Which of 15 crystals of space group Cm has a density of 5.5 g/cm³, within 0.1 g/cm³? Candidates are calculated one at a time with Stillinger-Weber in LAMMPS 22 Jul 2025.

Each candidate is listed with its known mean atomic mass:

\begin{tabular}{lr}
\hline
candidate & mean atomic mass (u) \\
\hline
Zn2CdTe3 & 104.33 \\
Cd7HgTe8 & 125.52 \\
Zn3CdSeS3 & 60.46 \\
Zn2CdTe2Se & 96.22 \\
Cd3Se2S & 87.87 \\
Zn4TeSe3 & 78.25 \\
ZnCd3TeSe2S & 90.03 \\
Cd7HgS8 & 77.75 \\
ZnCdTe2 & 108.25 \\
Cd3Hg3Se2S4 & 102.10 \\
Zn2Cd2HgSe4S & 90.41 \\
ZnCd4SeS4 & 72.22 \\
CdHgS2 & 94.28 \\
Cd7HgSe8 & 101.20 \\
ZnCd2TeS2 & 80.32 \\
\hline
\end{tabular}

In earlier results on crystals of space group Cm, mean atomic masses and densities mostly rise together, a higher mean atomic mass going with a higher density. The search relies on this.

Run 1: Zn2Cd2HgSe4S, giving 6.0 g/cm³. To lower the result, Cd7HgS8 is tried, with a lower mean atomic mass of 77.75 u. It gives 5.2 g/cm³. The last two results give a linear estimate of about 82.50 u for the mean atomic mass, so ZnCd2TeS2, at 80.32 u, is next. It gives 5.2 g/cm³. Too low. A candidate with a higher mean atomic mass is next, ZnCd3TeSe2S (90.03 u), which gives 5.5 g/cm³. The crystal therefore meets the target 5.5 g/cm³, which completes the search.